**Finding the biaxial strain in the (100) plane that gives MgZnCl4 (C2/m) a target minimum direct gap**

At which biaxial strain in the (100) plane does the minimum direct gap of MgZnCl4 (C2/m) reach 4.44 eV, within 0.02 eV? Calculations with PBE+D3(BJ) in the unnamed plane-wave code answer this. Calculations are available only at the following settings: -1.6, -0.8, 0, +0.8 and +1.6 %.

The first run, at 0 %, gives 4.54 eV. The result exceeds the target. A second run at +1.6 %, needed to find the direction, yields 4.31 eV. The last two runs, joined by a straight line, point to about +0.70 %. The run at +0.8 %, the nearest setting, gives 4.43 eV. The result is close enough to the target of 4.44 eV, and the search stops here.